For Sc3GaO6 (R3), the aim is to find the biaxial strain in the (0001) plane at which the minimum direct gap becomes 4.312 eV, within 0.007 eV. This was done with optB88-vdW, using CP2K 2026.2. Keep in mind that we can run it at -0.5, 0, +0.5 and +1 %, and at no other setting.

The first run was at 0 %, with a result of 4.340 eV. That is too high, and from one run alone it isn't clear which way to go, so the second run was at -0.5 %. It gave 4.371 eV. Drawing a straight line through the last two results puts the target at roughly +0.45 %. The closest setting I could use was +0.5 %, and it gave 4.307 eV. With 4.307 eV at +0.5 %, the target is met. In all, this took three runs.